The question addressed here is which of 12 crystals of three elements has a Young's modulus of 32.64 GPa, within 5.00 GPa. The Young's modulus is calculated for one candidate at a time with PBEsol in SIESTA.

The volumes per atom of the candidates are known from previous calculations and are given below.

```
candidate              volume per atom (Å³)
Ti3WO8 (P2/m)                          10.6
LiGaSe2 (I-42d)                        23.4
InNiSn (half-Heusler)                  19.5
CaSnSe2 (P4/mmm)                       26.3
LiCuSi (P-62m)                         13.7
CaSn3Se4 (Pm-3m)                       26.8
LuAuO2 (P6_3/mmc)                      15.5
ScInO3 (R32)                           12.3
MgZnF4 (Cmmm)                          11.5
YGaN2 (P-4m2)                          14.6
KAu3Se2 (P-3m1)                        25.9
AlGa2As3 (I-4m2)                       23.1
```

Among crystals of three elements, previous calculations indicate that a larger volume per atom generally accompanies a lower Young's modulus. The search is directed accordingly.

1. For MgZnF4, the first candidate, the Young's modulus is found to be 104.90 GPa.
2. The value lies above the target. The next candidate is therefore LuAuO2, with a larger volume per atom of 15.5 Å³, and its calculation yields 81.53 GPa.
3. According to a straight line through the two most recent results, the target corresponds to a volume per atom of about 23.9 Å³. The candidate closest to this value is LiGaSe2, with 23.4 Å³, and it produces 44.15 GPa.
4. A straight line through the last two results places the target at a volume per atom of about 25.8 Å³. Among the remaining candidates, KAu3Se2 comes nearest, with 25.9 Å³, and gives 29.69 GPa.

With this value the search is complete, as this crystal meets the requirement.